**Dependence of the ionisation energy of GaAlSb2 (P3m1) on thickness of a film with (11-20) faces**

Target: ionisation energy of GaAlSb2 (P3m1) equal to 5.217 eV (tolerance 0.020 eV). Varied: thickness of a film with (11-20) faces. Method: PBE, VASP 6.6.1. Calculations are available only at 4.4, 6.6, 8.8 and 11 Å.

The search starts at 6.6 Å, which gives 4.977 eV. The value is below the target, and the direction of change is not yet known. A second run at 8.8 Å gives 4.898 eV. Since the last step went the wrong way, 4.4 Å is tried on the other side. Result: 5.203 eV. The result matches 5.217 eV within the tolerance. The search ends after three runs.